We look for the strain along [010] under uniaxial stress that brings the mean nearest-neighbour distance of LaZn2Ni (Cmmm) to 2.610 Å, to within 0.001 Å, calculating with PBEsol in VASP. The settings available for the runs were 0, +1.2, +2.4 and +3.6 %, and no others.

The search begins at 0 %, with a result of 2.606 Å. The value so far is too low. Since stretching a crystal usually moves its atoms apart, the next setting should lie on the side that corrects this, so we try +1.2 %, which gives 2.612 Å. Neither 0 % nor +1.2 % brings the result within the tolerance, although the target of 2.610 Å lies between the two, and no setting sits between them. The best we can do is +1.2 %, which gives 2.612 Å. Drawing a straight line between the two results, the target would be reached at about +0.8 %.